**Choosing the share of W replaced by Mn that gives CoWP (Pnma) a wanted lattice parameter a**

This search concerns CoWP (Pnma) and its lattice parameter a. The target is 5.87 Å, with a tolerance of 0.01 Å. The setting to vary is the share of W replaced by Mn, and the runs use MACE-MPA-0 in MACE 0.3.16. The available settings are limited to 0, 25, 50, 75 and 100 %.

The first run is at 50 %. It gives 5.80 Å. The result is below the target. A single run gives no direction. So a second run follows at 25 %, and it gives 5.83 Å. The value moved toward the target without reaching it. The search continues in the same direction at 0 %. It yields 5.87 Å. That meets the target of 5.87 Å. No further runs are needed.